Which of 15 crystals of space group R3m has a transverse speed of sound of 3.830 km/s, within 0.100 km/s? To find out, the transverse speed of sound is calculated with PBEsol in the unnamed code, one candidate at a time.

The mean atomic mass of all candidates is already available and is shown below.

| candidate | mean atomic mass (u) |
|---|---|
| Mg2Cd2HgTe5 | 111 |
| Ti2SiN | 34 |
| MgHgTe2 | 120 |
| ZrTi2NbN4 | 42 |
| Al3Ga2As5 | 60 |
| ZrNbMoC2 | 61 |
| V2Ru3Ge2 | 79 |
| In5Sb3P2 | 100 |
| ZrVWC2 | 70 |
| CuAg3Ge4P4S4 | 58 |
| Zn2Cd3Te5 | 111 |
| CdTe | 120 |
| ZnCd4Te3Se2 | 106 |
| InCdSbS | 95 |
| MgZn3SiSnO8 | 35 |

In earlier calculations on crystals of space group R3m, a higher mean atomic mass has mostly been accompanied by a lower transverse speed of sound, which gives the search a sensible direction.

The calculation begins with Ti2SiN and returns 5.110 km/s. Being too high, the result points towards a higher mean atomic mass, so ZrNbMoC2 is tried next. Its mean atomic mass is 61 u, and it yields 4.052 km/s. Joining the last two results with a straight line points to a mean atomic mass of about 67 u. Among those still untried, ZrVWC2 (70 u) is nearest, and its result is 3.811 km/s. That falls inside the tolerance, so this is the crystal the search set out to find.